Among 12 crystals with the half-Heusler structure, which one has a volume per atom of 18.24 Å³? The tolerance is 0.20 Å³. Candidates are calculated one after another with optB88-vdW in CP2K 2026.2.

Below, the candidates are listed with their known mean atomic mass.

```
candidate  mean atomic mass (u)
HfNiSn                   118.63
MgAgN                     48.73
LiInSi                    49.95
ScAuSn                   120.21
LiZnAs                    49.08
ScPdSb                    91.05
ZrPdSn                   105.45
TiPtGe                   105.19
HfPdSn                   134.54
LiMgP                     20.74
TiPdSn                    91.00
TiPdGe                    75.64
```

Earlier results for crystals with the half-Heusler structure show that those with a higher mean atomic mass mostly have a larger volume per atom. This trend guides the choice of candidates.

1. The search begins with LiInSi, which gives a volume per atom of 20.87 Å³.
2. The result exceeds the target. So we choose LiMgP, whose mean atomic mass is lower at 20.74 u. Its result is 18.23 Å³.

This crystal meets the requirement. The search ends after two runs.